Finding the strain along [001] under uniaxial stress that gives SiGe3Pb2 (Cm) a desired volume per atom

At which strain along [001] under uniaxial stress does the volume per atom of SiGe3Pb2 (Cm) come to 29.461 Å³, within 0.020 Å³? We settle this by calculations with PET-OMat-S in UPET. Calculations are available only at the following settings: 0, +1.2, +2.4 and +3.6 %.

We begin at 0 % and obtain 29.288 Å³.

The value so far is too low. Since stretching a crystal usually gives it more volume, the next setting to try is +2.4 %, which gives 29.529 Å³.

Following a straight line through the previous two results leads to about +1.7 %, so the next run is at +1.2 %. It gives 29.409 Å³.

Neither +1.2 % nor +2.4 % gives a result within the tolerance, although the target of 29.461 Å³ lies between their results. Since they are neighbouring settings, there is nothing left to try. We report +1.2 % as the closest, with 29.409 Å³, and note that a straight line between the two results reaches the target near +1.7 %.